### Candidates among crystals that contain hafnium for a required band gap

A band gap of 2.16 eV, within 0.10 eV, was sought among 13 crystals that contain hafnium by calculating one candidate at a time with PW91 in ABINIT. Relaxation of the crystal structures had been carried out with PBE before these calculations. The mean atomic mass of each candidate is already known and is listed below.

| candidate | structure | mean atomic mass (u) |
|---|---|---|
| ZrHfTi2O8 | C222 | 41.1 |
| HfTa2Si6 | C222 | 78.8 |
| Hf3Si3N8 | R3 | 52.3 |
| HfTa | P4/mmm | 179.7 |
| Sc2HfPbO6 | P4/mmm | 57.2 |
| HfN | rock salt | 96.2 |
| HfWSi4 | Amm2 | 79.1 |
| ZrHfTi2O8 | P2 | 41.1 |
| ZrHf2TiO8 | Cmm2 | 52.0 |
| BaSc2HfO6 | P4/mmm | 50.2 |
| Hf2V | P-3m1 | 136.0 |
| HfTiO4 | Cmmm | 48.4 |
| Hf2GeSn3N8 | Pm | 64.1 |

For crystals that contain hafnium, earlier results indicate that the band gap is mostly smaller where the mean atomic mass is higher. This was taken into account when the candidates were chosen.

First, Sc2HfPbO6 was calculated, yielding a band gap of 0.89 eV. This result is too low, so a candidate with a lower mean atomic mass was taken next: ZrHfTi2O8 (C222), with a mean atomic mass of 41.1 u. It gave 2.24 eV. The result matches the target of 2.16 eV, and the search among the crystals was ended.